# Finding the biaxial strain in the (0001) plane that gives Cr2Mo4CN5 (P3m1) a target mean nearest-neighbour distance

At which biaxial strain in the (0001) plane does the mean nearest-neighbour distance of Cr2Mo4CN5 (P3m1) come to 2.083 Å, within 0.001 Å? To answer this, PBEsol calculations are run in VASP at several settings. Runs are available only at the following settings: -3.6, -2.4, -1.2 and 0 %.

The first run, at 0 %, gives 2.101 Å. A result that is too high can be corrected with a known relation, namely that stretching a crystal usually moves its atoms apart. Following it, the search continues at −1.2 %, which gives 2.092 Å. A linear estimate from the last two results places the target near −2.4 %. The next run is therefore at −2.4 %, the closest setting available, and it gives 2.083 Å. This result is within the tolerance, so the search ends here.